Search for a given change in volume per atom among point defects in crystals that contain niobium

For 9 point defects in crystals that contain niobium, the change in volume per atom is calculated successively with BEEF-vdW in VASP until one is found with a value of -1.53 %, within 0.20 %.

The distances to the site's neighbours of the candidates are known from previous calculations and are given below.

| candidate | crystal structure | defect | mean distance to neighbours (Å) |
|---|---|---|---|
| TiNb2Mo3 | P4/mmm | Cr-doped, cell of 24 atoms | 2.72 |
| Nb2C | CdI2 type | Ge-doped, cell of 27 atoms | 2.41 |
| CaNbPd6 | P4/mmm | Mg-doped, cell of 32 atoms | 2.89 |
| NbAl5Ni2 | I4/mmm | Co-doped, cell of 32 atoms | 2.58 |
| Nb | bcc | Pt-doped, cell of 32 atoms | 2.87 |
| NbN | WC type | As-doped, cell of 36 atoms | 2.39 |
| LiNbO3 | R3c | Sb-doped, cell of 40 atoms | 2.27 |
| Nb2Si3C5 | P3m1 | B-doped, cell of 40 atoms | 2.10 |
| NbAlCo2 | Heusler | Ir-doped, cell of 32 atoms | 2.65 |

The choice of candidates rests on earlier findings for point defects in crystals that contain niobium, according to which their distances to the site's neighbours and changes in volume per atom mostly vary in opposite directions. The search begins with Ir-doped NbAlCo2, for which the calculation gives 1.30 %. Since the value exceeds the target, the search turns to a crystal with a larger distance to the site's neighbours, namely Pt-doped Nb (2.87 Å). The result is -0.81 %. As the result is too high, Mg-doped CaNbPd6 is chosen next, its distance to the site's neighbours of 2.89 Å being larger. It produces -1.39 %. Accordingly, this is the crystal sought, and no further candidates need to be examined.